### The Young's modulus of crystals of four elements and the search for a target value

The aim is to find which of 10 crystals of four elements has a Young's modulus of 34.2 GPa, within 8.0 GPa. The Young's modulus is calculated for one candidate at a time, with SevenNet-l3i5 in SevenNet. Earlier calculations give the mean nearest-neighbour distance of every candidate. These values are collected in the table below.

| candidate | structure | mean nearest-neighbour distance (Å) |
|---|---|---|
| ZrHfVN3 | P3m1 | 2.1714 |
| Cd4Hg2TeSe5 | P3m1 | 2.7102 |
| Cu2Pt2Te3S | I4/mmm | 2.6746 |
| HfCo3Ir3As4 | Amm2 | 2.4163 |
| Li2TaNbS6 | R-3 | 2.4627 |
| MgZnSnO4 | Imma | 2.0321 |
| Al3AgAs2Se2 | P-4m2 | 2.4898 |
| YScInN3 | Imm2 | 2.3107 |
| HfGeSn2O8 | Immm | 1.9945 |
| ZrNb3C2N2 | P-3m1 | 2.2468 |

For crystals of four elements, earlier results link mean nearest-neighbour distance and Young's modulus. Those with a larger mean nearest-neighbour distance mostly have a lower Young's modulus. This relation guides the choice.

1. The first candidate, Li2TaNbS6, gives 77.8 GPa.
2. The result is above the target. The next candidate, Al3AgAs2Se2, has a larger mean nearest-neighbour distance of 2.4898 Å and gives 41.5 GPa.

With this result, the target of 34.2 GPa is met within the tolerance. The crystal sought has thus been found.